To find out which biaxial strain in the (001) plane brought the maximum zone-centre phonon frequency without LO shift of Si (diamond) to 502 cm⁻¹ (within 1 cm⁻¹), I did a series of calculations in VASP 6.6.1 with PBE. Runs were possible at -1, 0, +1 and +2 % and at no other settings.

I started at +1 %, which gave 497 cm⁻¹.

The value was below the target, but a single run gave no direction, so I tried 0 % as well. That gave 502 cm⁻¹. With that run inside the tolerance, the search was complete after two runs.